# Tuning the maximum zone-centre phonon frequency without LO shift of Rb2S (antifluorite) by pressure

The question is at which pressure the maximum zone-centre phonon frequency without LO shift of Rb2S (antifluorite) reaches 196.63 cm⁻¹, within 4.00 cm⁻¹. Calculations with PBEsol in ABINIT 10.8.3 answer it. Only the settings 0, 2, 4, 6 and 8 GPa are available for runs.

A first calculation at 2 GPa yields 174.45 cm⁻¹.

The result is too low. A second point is needed to find the direction. At 0 GPa the value is 145.56 cm⁻¹.

A straight line through the last two runs reaches the target at about 3.5 GPa. The nearest available setting is 4 GPa. It gives 196.63 cm⁻¹.

This value counts as a match for the target of 196.63 cm⁻¹. The search ends here.